The aim here is to find the biaxial strain in the (10-10) plane at which the mean nearest-neighbour distance of AlInAsP (R3m) reaches 2.4259 Å, within 0.0010 Å. Calculations with GFN1-xTB in tblite 0.8.0 provide the answer. Because runs can only be performed at -2, -1, 0, +1 and +2 %, the question comes down to choosing among these settings.

At 0 %, the opening run comes out at 2.4445 Å.

It is known that stretching a crystal usually moves its atoms apart. Since the value found so far is too high, the search shifts accordingly to −1 %, where the result is 2.4346 Å.

A straight line through the last two runs reaches the target at about −1.9 %. The nearest available setting is −2 %, which gives 2.4264 Å.

That falls inside the tolerance, which brings the search to a close.